Screening crystals that contain tin for a target band gap

Which of 8 crystals that contain tin has a band gap within 0.04 eV of 0.69 eV? Candidates are calculated one by one with PBE+D4 in the unnamed plane-wave code. Known values of mean atomic mass for all candidates are listed here.

| candidate | structure | mean atomic mass (u) |
|---|---|---|
| SnSe2 | CdI2 type | 92.22 |
| SnTe | rock salt | 123.16 |
| SnO | rock salt | 67.35 |
| BaSnO3 | cubic perovskite | 60.81 |
| ZnSnP2 | I-42d | 61.51 |
| SrSnO3 | I4/mcm | 50.87 |
| CsSnI3 | cubic perovskite | 126.46 |
| ZnSnO3 | R3c | 46.42 |

The candidates are crystals that contain tin. For such crystals that contain tin, earlier results link a higher mean atomic mass with a smaller band gap in most cases. The choice relies on this link. The search starts with SrSnO3, which gives 1.77 eV. Since the value is above the target, a crystal with a higher mean atomic mass is chosen next. This is SnTe (123.16 u), which gives 0.09 eV. Fitting a straight line to the last two points gives a target mean atomic mass near 97.34 u. SnSe2, with 92.22 u, is the nearest candidate left and gives 0.38 eV. On a linear estimate, the target corresponds to a mean atomic mass of about 59.15 u. Among the candidates not yet tried, BaSnO3 is closest with 60.81 u. Its result is 0.70 eV. This crystal is the one that was looked for, and the search ends here.